# Which of the crystals of three elements has the formation energy we are after?

Here the goal is a formation energy of -0.5218 eV/atom, to within 0.1000 eV/atom, and the candidates are 13 crystals of three elements. Using MACE-MPA-0 in MACE, we calculate them one at a time. We can start from earlier results, which give the following values of mean nearest-neighbour distance for the candidates.

| candidate | structure | mean nearest-neighbour distance (Å) |
|---|---|---|
| Sc2CO | P-6m2 | 2.16 |
| Li2SO | P6_3mc | 2.01 |
| In5As4N | R3m | 2.52 |
| BaMgGa | P4/nmm | 3.13 |
| LiLaIn6 | P4/mmm | 3.21 |
| LiCo6Bi4 | P-6m2 | 2.61 |
| ZrHfCu | I4mm | 2.84 |
| ZrGeO4 | I4_1/a | 1.86 |
| AlCoW | P3_112 | 2.59 |
| BiAsO4 | Cmmm | 1.95 |
| Mg5ZnO6 | Cmmm | 2.12 |
| Si3Ge3Sn2 | Pc | 2.47 |
| Al3As2P | P3m1 | 2.43 |

For crystals of three elements, earlier results show that mean nearest-neighbour distance and formation energy tend to rise together: a larger mean nearest-neighbour distance mostly means a higher formation energy. We use this to pick the next candidate. Sc2CO goes first, and its formation energy comes out at -1.8656 eV/atom. That is too low, so the next pick has a larger mean nearest-neighbour distance: ZrHfCu, at 2.84 Å. It gives -0.1523 eV/atom. A linear estimate from the last two results points to a mean nearest-neighbour distance near 2.69 Å. Of those still untested, LiCo6Bi4 is closest at 2.61 Å, and it comes out at 0.3699 eV/atom. The result for LiCo6Bi4 moved away from the target, against the rule of thumb, so the mean nearest-neighbour distance is not all that counts. The search goes on. As the result exceeds the target, the next candidate should have a smaller mean nearest-neighbour distance. Al3As2P, with 2.43 Å, gives -0.5240 eV/atom. This crystal fits the target of -0.5218 eV/atom, and the search ends here.